Which of 11 crystals that contain bromine has a density of 4.72 g/cm³, within 0.10 g/cm³? Candidates are calculated one by one with MS2 in GPAW. The table lists the known mean atomic mass of each candidate.

| candidate | structure | mean atomic mass (u) |
|---|---|---|
| Ag3BrCl2 | P-6m2 | 79 |
| KBr | rock salt | 60 |
| AgBr | zinc blende | 94 |
| Tl2BrCl | R-3m | 131 |
| In2BrCl | R-3m | 86 |
| LiBr | wurtzite | 43 |
| Na3BrCl2 | P-6m2 | 37 |
| CsCuBr3 | P6_3/mmc | 87 |
| TlBr | CsCl type | 142 |
| CaMgAsBr | Pmm2 | 55 |
| Li3BrCl2 | P-6m2 | 29 |

Earlier results on crystals that contain bromine show a trend: where mean atomic mass is higher, density is mostly higher. Candidates are chosen with this in mind.

Run 1, CaMgAsBr: 2.78 g/cm³.

Result too low. Next candidate AgBr, mean atomic mass 94 u, higher than before. Result 5.13 g/cm³.

Straight-line estimate for mean atomic mass: 87 u. Of the remaining crystals, CsCuBr3 (87 u) comes closest. Result 4.68 g/cm³.

Match found after three runs: this is the crystal that was sought.